### A target density of states near the Fermi level among films with (010) faces that contain molybdenum

Problem: which of 11 films with (010) faces that contain molybdenum has a density of states near the Fermi level of 0.70 states/eV per atom, within 0.03 states/eV per atom? The density of states near the Fermi level is calculated with PBE in the unnamed plane-wave code, one candidate at a time.

The table gives the mean nearest-neighbour distance of the candidates, taken from earlier calculations.

| candidate | crystal structure | film | mean nearest-neighbour distance (Å) |
|---|---|---|---|
| HfTiMo2C4(010) | C2/m | 7.8 Å | 2.08 |
| Ti3Al2Mo5(010) | – | 12 Å, Al at the surface | 2.65 |
| TiMo(010) | Cmmm | 16.4 Å | 2.68 |
| WMoSi2Ge2(010) | Cm | 4.9 Å | 2.57 |
| TiNbMo2(010) | Imm2 | 8.9 Å | 2.64 |
| TaWMo2(010) | Cmm2 | 9.1 Å | 2.72 |
| W5Mo(010) | Cmmm | 9.0 Å | 2.69 |
| W2MoSi4Ge2(010) | Imm2 | 19.6 Å | 2.60 |
| Ti3Ta2Mo5(010) | – | 12 Å, Ta at the surface | 2.68 |
| Zr2NbMoC4(010) | C2/m | 8.0 Å | 2.14 |
| IrMoO5(010) | Amm2 | 7.9 Å | 1.87 |

Among films with (010) faces that contain molybdenum, a larger mean nearest-neighbour distance has mostly gone with a higher density of states near the Fermi level in earlier results. The search uses this as a guide.

The first candidate is HfTiMo2C4(010). Its density of states near the Fermi level comes out at 0.58 states/eV per atom. Too low, so a larger mean nearest-neighbour distance is chosen: Zr2NbMoC4(010), at 2.14 Å. Result: 0.40 states/eV per atom. For Zr2NbMoC4(010), the value moved away from the target. This shows that the mean nearest-neighbour distance is not the only factor. We continue. Since the value is below the target, we move to a larger mean nearest-neighbour distance and take WMoSi2Ge2(010), whose mean nearest-neighbour distance is 2.57 Å. The result is 0.68 states/eV per atom. This is the crystal that was looked for. The search took three runs.